Te (P3_221): the biaxial strain in the (0001) plane needed for a target density

Calculations with PBE+D4 in CP2K determine at which biaxial strain in the (0001) plane the density of Te (P3_221) reaches 6.56 g/cm³, to within 0.02 g/cm³. Only the settings -2, -1, 0, +1 and +2 % can be computed.

The first run, at −2 %, gives 6.73 g/cm³.

It is known that stretching a crystal usually lowers its density. The value so far is too high, so the search continues with −1 %, which yields 6.65 g/cm³.

The linear estimate from the last two runs is about +0.1 %. The closest setting available is 0 %, which gives 6.57 g/cm³.

That result meets the target of 6.56 g/cm³ within the tolerance. The search stops after three runs.